The goal is an electron affinity of 5.136 eV, within 0.100 eV, among 13 films with (100) faces that contain oxygen. The candidates are calculated one by one with PBE in CP2K 2026.2. The table below collects the mean nearest-neighbour distance for every candidate, taken from earlier calculations.

| candidate | crystal structure | film | mean nearest-neighbour distance (Å) |
|---|---|---|---|
| Zr3S2O4(100) | – | 8 Å, S at the surface | 2.1246 |
| SiO2(100) | P4_12_12 | 5.0 Å | 1.6385 |
| TiO2(100) | P4_2/mnm | 9.3 Å | 1.8513 |
| Si2Ge2AsN3O2(100) | – | 10 Å, As at the surface | 1.7588 |
| Si2Ge2SbN3O2(100) | – | 10 Å, Sb at the surface | 1.8208 |
| NbNO(100) | I4_1md | 3.9 Å | 1.9376 |
| GeO2(100) | rutile | 4.4 Å | 1.8424 |
| SiGeO4(100) | P-42_1m | 6.5 Å | 1.7779 |
| ZrO2(100) | – | 7 Å, O at the surface | 2.0299 |
| Si2Ge2PN3O2(100) | – | 10 Å, P at the surface | 1.7438 |
| CaTa2O6(100) | P4_2/mnm | 9.8 Å | 1.9521 |
| AlGaO3(100) | – | 12 Å, Al at the surface | 1.8626 |
| SnO2(100) | rutile | 12.1 Å | 2.0814 |

Earlier results for films with (100) faces that contain oxygen show that those with a larger mean nearest-neighbour distance mostly have a larger electron affinity, and this guides which candidate to try next.

A first calculation for Si2Ge2SbN3O2(100) gives an electron affinity of 3.248 eV. Below target. A candidate with a larger mean nearest-neighbour distance is taken: ZrO2(100), mean nearest-neighbour distance = 2.0299 Å, giving 3.893 eV. Because the result is too low, we choose Zr3S2O4(100) next, whose mean nearest-neighbour distance of 2.1246 Å is larger. Its value is 5.157 eV. Since the result agrees with the target value, 5.136 eV, within the tolerance, this is the crystal we wanted.